A crystal with the wanted effective hole mass among crystals of four elements

Which of 11 crystals of four elements has an effective hole mass of 0.54 mₑ, within 0.05 mₑ? We calculate the effective hole mass for one candidate at a time, with rSCAN in VASP 6.6.1. For each candidate, the band gap from earlier calculations is listed below.

| candidate | band gap (eV) |
|---|---|
| CsPbBrCl2 (P4/mmm) | 2.1 |
| ZrHfPb2Se6 (Cm) | 1.1 |
| CaMgPb2P4 (I-4) | 0.8 |
| Al2GaInSb4 (R3m) | 0.4 |
| TiSi2GeO8 (Immm) | 2.1 |
| AlGaCu2Se4 (I-4) | 1.0 |
| Sr2NbAlO6 (P4/mmm) | 0.7 |
| HfTiPb2O6 (R3m) | 2.9 |
| ZrSnSe2S2 (P-4) | 1.4 |
| BaSrTi2O6 (P4mm) | 2.2 |
| CaSnB2O6 (R-3) | 4.7 |

Among crystals of four elements, a larger band gap has mostly gone with a larger effective hole mass in earlier results, and the choice follows this.

The first candidate is Al2GaInSb4, with an effective hole mass of 0.11 mₑ. The result is below the target, so the next candidate has a larger band gap. ZrHfPb2Se6, at 1.1 eV, gives 0.47 mₑ. Too low. We move to a larger band gap and take ZrSnSe2S2 (1.4 eV), which gives 1.52 mₑ. With all three runs done, the search has not reached its target of 0.54 mₑ. The band gap sought should fall between 1.1 eV and 1.4 eV, as the results and the search rule indicate, but the untried candidates all lie outside that range. The closest value, 0.47 mₑ, belongs to ZrHfPb2Se6.